**Strain along [001] under uniaxial stress required for a given band gap of Ba3HfTi2O9 (Amm2)**

Target: a band gap of 2.65 eV for Ba3HfTi2O9 (Amm2), within 0.01 eV. Variable: strain along [001] under uniaxial stress. Method: PBEsol in VASP 6.6.1. The available settings are restricted to -2.4, -1.2, 0, +1.2 and +2.4 %.

A first calculation at -2.4 % gives 2.42 eV.

The first run used the outermost setting and gave a value that is too low. Only settings on one side remain, so the next run uses -1.2 %. It gives 2.50 eV.

Fitting a straight line to the last two results puts the target near +1.0 %. The run is made at +1.2 %, the nearest available setting, and gives 2.60 eV.

A straight line through the two latest results gives about +2.4 %. The nearest setting that can be used is +2.4 %. It gives 2.65 eV.

This is within the tolerance of the target, and the search stops after four runs.